Runs with MACE-MPA-0 in MACE determine the share of Si replaced by Ge at which NiPdIr2Si4 (Pm) has a formation energy of −0.428 eV/atom, within 0.010 eV/atom. Runs are possible at 0, 25, 50, 75 and 100 % only.

A first run at 25 % returns −0.521 eV/atom. The result lies below the target. A second run at 0 % shows the direction and gives −0.595 eV/atom.

By a linear estimate from the last two runs, the target lies at about 56 %. At the nearest setting, 50 %, the result is −0.434 eV/atom. This lies within the tolerance, so the search stops here.